## Finding the biaxial strain in the (0001) plane that gives Si3N4 (P6_3/m) a chosen strain normal to the plane

The aim here is to find the biaxial strain in the (0001) plane at which the strain normal to the plane of Si3N4 (P6_3/m) reaches -0.172 %, to within 0.040 %. This was done with calculations using PBEsol+D3(BJ) in SIESTA. The calculations were limited to the settings -1, -0.5, +0.5 and +1 %. Any answer therefore refers to one of these values rather than to a point in between.

Starting at +1 % gives a value of -0.385 %. It is known that a crystal that is stretched in a plane usually gets thinner across it. As the result up to this point was too low, this pointed towards -0.5 %, which gave 0.212 %. A linear estimate from the last two runs puts the target at roughly +0.46 %, so the next run was at +0.5 %, the closest setting available. It gives -0.196 %. Since this is within the tolerance, the search stopped at this point, having taken three runs.